The effective hole mass of crystals of space group Cm and the search for a target value

This section asks which of 11 crystals of space group Cm reaches an effective hole mass of 1.28 mₑ, to within 0.05 mₑ. Candidates are calculated one by one with r2SCAN+rVV10 in VASP. The table below lists the minimum direct gap for each candidate. The values come from earlier calculations.

| candidate | minimum direct gap (eV) |
|---|---|
| WMoTeSe3 | 1.21 |
| Zn4Te3S | 1.10 |
| Mo2Te3S | 1.08 |
| As4Te3S3 | 0.74 |
| ZnPb3Se2S2 | 1.66 |
| Sn3Bi6Te11Se | 0.73 |
| Sn8TeS7 | 1.07 |
| Cd4Te3S | 0.80 |
| Sn3PbO4 | 1.84 |
| Mo4Te4Se3S | 1.11 |
| W2Mo2Te5Se2S | 1.03 |

Earlier results for crystals of space group Cm point to a relation between minimum direct gap and effective hole mass. A larger minimum direct gap mostly comes with a larger effective hole mass. The search is guided by this relation.

The first calculation is for Mo2Te3S. It yields an effective hole mass of 1.53 mₑ. The result is above the target. The next candidate, Cd4Te3S, has a smaller minimum direct gap of 0.80 eV and gives 0.25 mₑ. Line through the last two results: minimum direct gap ≈ 1.03 eV. Nearest candidate left is W2Mo2Te5Se2S at 1.03 eV. It gives 1.30 mₑ. With this result, the target of 1.28 mₑ is met within the tolerance. The crystal sought has thus been found.